## Mg4As2O9 (P-3c1): finding the right biaxial strain in the (0001) plane for a target minimum direct gap

Here's the question. At what biaxial strain in the (0001) plane does the minimum direct gap of Mg4As2O9 (P-3c1) reach 4.10 eV, within 0.02 eV? We answer it with r2SCAN calculations in the unnamed code. The structures weren't relaxed with the same method. That was done beforehand with PBE. We can't pick any setting we like. We can run at -3.6, -2.4, -1.2 and 0 %, and only there.

Start with 0 %. It comes out at 3.80 eV. Too low at the extreme setting. So we can drop that end and look only the other way. -1.2 % is next. The result is 3.92 eV. We're closer, but not there yet. Keep going, to -2.4 %. That gives 4.03 eV. Put a straight line through those two points. The target sits at roughly -3.2 %. We run -3.6 %, the nearest setting, and get 4.11 eV. That is within the tolerance. We stop here.